The question is which of 15 crystals that contain nitrogen has an effective hole mass of 0.64 mₑ, within 0.04 mₑ. The effective hole mass is calculated with PBEsol in VASP, for one candidate at a time.

For each candidate, the minimum direct gap is already known from earlier calculations. The following table gives these values.

| candidate | structure | minimum direct gap (eV) |
|---|---|---|
| GaInB2N4 | Pm | 0.7 |
| LaSc4InN6 | C2/m | 1.4 |
| GaInBN3 | Cm | 1.2 |
| Ga6InN7 | R3m | 0.7 |
| Sc3Ge2N3O4 | I-4m2 | 2.1 |
| AgNO3 | R-3c | 1.6 |
| Li3N | P6_3/mmc | 2.1 |
| GaB2PN2 | I-4m2 | 0.8 |
| Al5GaN6 | P31m | 3.7 |
| Si2Ge3PbN8 | C2 | 1.4 |
| Zr3Ge3N8 | R-3m | 1.5 |
| YGa2InN4 | I-4 | 1.6 |
| Sc2GaIn2N5 | Imm2 | 1.1 |
| YAlN2 | C2 | 2.1 |
| In2BN3 | P6_3mc | 0.4 |

Among crystals that contain nitrogen, the minimum direct gap and the effective hole mass mostly rise together. So a larger minimum direct gap points to a larger effective hole mass. This guides the next choice.

The search starts with Li3N. It gives 1.15 mₑ. This lies above the target. A crystal with a smaller minimum direct gap is tried next: LaSc4InN6, at 1.4 eV. The result is 0.50 mₑ. This falls short of the target. The next crystal, AgNO3, has a larger minimum direct gap of 1.6 eV. Its result is 2.27 mₑ. Since this is too high, Zr3Ge3N8 is chosen next. Its minimum direct gap, 1.5 eV, is smaller. It gives 0.67 mₑ. So this crystal meets the target of 0.64 mₑ. The search stops.